We sought the share of Fe replaced by Co at which the volume per atom of TiVMnFe (P4mm) reaches 12.396 Å³ within 0.009 Å³, using SevenNet-0 calculations in SevenNet 0.13.0. Calculations are available only at the following settings: 0, 25, 50, 75 and 100 %.

We began at 0 %, which yields 12.250 Å³. The first run used the extreme setting and returned a value that was too low. This left settings on a single side of it, of which 25 % was tried next. The result was 12.316 Å³. A linear estimate from the last two results places the target near 55 %. At the closest available setting, 50 %, we obtain 12.390 Å³. This agrees with the target of 12.396 Å³ within the tolerance, and the search ends after three runs.